Which biaxial strain in the (0001) plane brings the mean nearest-neighbour distance of Ge (P6_3/mmc) to 2.412 Å, give or take 0.003 Å? The calculations below, done with PBEsol in VASP 6.6.1, settle it. As for the grid, it covers -2.4, -1.2, 0, +1.2 and +2.4 % and nothing in between, since no other settings could be run.

The first run, at 0 %, gives 2.451 Å. The value so far is too high. Since stretching a crystal usually moves its atoms apart, the next setting to try is -1.2 %, which gave 2.431 Å. Based on a straight line through the previous two runs, about -2.3 % should do it. Running at -2.4 %, the nearest option, gives 2.412 Å. That matches 2.412 Å within tolerance, so the search is done.

If you want to check the numbers, every run is in the table below, in the order of the steps above.

| strain (%) | mean nearest-neighbour distance (Å) |
|---|---|
| 0 | 2.451 |
| -1.2 | 2.431 |
| -2.4 | 2.412 |